**What pressure gives AlGaCO (R3m) the volume per atom we are after**

At what pressure does the volume per atom of AlGaCO (R3m) reach 10.59 Å³, to within 0.07 Å³? Calculations with r2SCAN in the unnamed plane-wave code answer the question. Any answer has to come from a short list, since runs are available at 0, 5, 10 and 20 GPa and nowhere in between.

At 5 GPa, the starting point, the result is 11.51 Å³.

At this point the value is too high. It is well established that pressure lowers the volume per atom, so 10 GPa is the sensible next step. It gives 11.16 Å³.

A straight line through the last two runs reaches the target at about 18.1 GPa. The nearest available setting is 20 GPa, which gives 10.60 Å³.

Close enough to the target of 10.59 Å³, that result ends the search.